At what share of Ga replaced by Al does the band gap of Ga2O3 (R-3c) come to 8.1 eV, within 0.2 eV? To find out, we ran HSE06@PBE calculations in GPAW at several settings. Structure relaxation was done separately with r2SCAN before the calculations shown here. The calculations can only be carried out at 0, 25, 50, 75 and 100 %, so the answer has to come from among these settings.

The first run, at 0 %, gives 4.4 eV. Since the extreme setting we began with gave a value that was too low, the search could only proceed in one direction. Running 25 % next gave 5.1 eV. The direction is right but the step was too small. Going further to 50 % gives 5.7 eV. The value changed the right way but fell short, so we push on to 100 %, which yields 8.1 eV. This meets the tolerance, and the search is finished.